### Matching a required Young's modulus within crystals that contain antimony

The task is to find which of 11 crystals that contain antimony has a Young's modulus of 81.36 GPa, within 2.00 GPa. We calculate the Young's modulus one candidate at a time with PBEsol in the unnamed plane-wave code. The table below lists the formation energy of each candidate from earlier calculations.

```
candidate           formation energy (eV/atom)
AlGa4Sb5 (R3m)                          -0.119
Al2Ga2Sb3As (R3m)                       -0.164
Ru3OsSb8 (C2/m)                         -0.197
GaIn3Sb3As (Pmm2)                       -0.099
GaInSb2 (R-3m)                           0.022
Zn3Ga3Sb2AsS3 (Cm)                      -0.413
AuPdSnSb (P3m1)                         -0.331
Ga6Sb3As2P (P3m1)                       -0.185
Al3Sb5As4P4 (P1)                        -0.056
Al2Ga4Sb3P3 (P3m1)                      -0.175
AlGa3In2Sb6 (P3m1)                      -0.085
```

For crystals that contain antimony, earlier results link a higher formation energy to a lower Young's modulus in most cases, and the search follows this trend. We start with AlGa4Sb5, which gives 77.27 GPa. Too low. The next choice is Al2Ga2Sb3As, with a lower formation energy of -0.164 eV/atom, and it returns 81.13 GPa. That result matches the target within the tolerance, and this crystal is the one the search looks for.